Using PBE+D3(BJ) in VASP 6.6.1, we search for the share of Te replaced by S at which the lattice parameter b of Bi2Sb2Te3Se3 (Cm) comes to 4.21 Å, allowing a deviation of 0.01 Å. The setting must come from the list 0, 33.3, 66.7 and 100 %, as these are the only values at which a run is possible.

A first calculation at 100 % returns 4.01 Å. The search begins at one end of the available settings. The result lies below the target, which points the search inward. The run with 33.3 % follows and gives 4.14 Å. The previous step moves toward the target but stops short of it. A run further on, at 0 %, returns 4.21 Å. This lies within the tolerance, and the search ends after three runs.